Calculations with LDA in the unnamed code are used to answer one question: at which isotropic strain does KTaO3 (cubic perovskite) reach a shortest interatomic distance of 1.951 Å, within 0.003 Å? Runs can only be made at -3, -2.4, -1.8, -1.2, -0.6 and 0 %.

The first run, at 0 %, gives 1.976 Å. Here the result is too high. Since stretching the lattice lengthens the bonds, we can tell where to look rather than guess. The next run uses −0.6 %, and it yields 1.964 Å. From the last two points, a straight line predicts the target at roughly −1.25 %. At −1.2 %, the nearest available setting, we get 1.952 Å. That is close enough to 1.951 Å, and we can stop here.

For reference, all of these runs are collected in the table that follows. They appear in the order in which they were carried out.

```
strain (%)	shortest distance (Å)
0	1.976
-0.6	1.964
-1.2	1.952
```